We want the biaxial strain in the (010) plane at which Ge2SeS (Pmn2_1) has a band gap of 1.009 eV, to within 0.020 eV. The runs below use rev-vdW-DF2 in Quantum ESPRESSO 7.5. For this question, the choice is limited to -0.8, 0, +0.8 and +1.6 %, since those are the only settings at which runs are possible.

Starting at 0 %, we obtain 0.827 eV. The value is below the target. With only one point we cannot tell the direction, so we try +0.8 %, which gives 1.010 eV. This is acceptably close to the target of 1.009 eV, so the search is complete.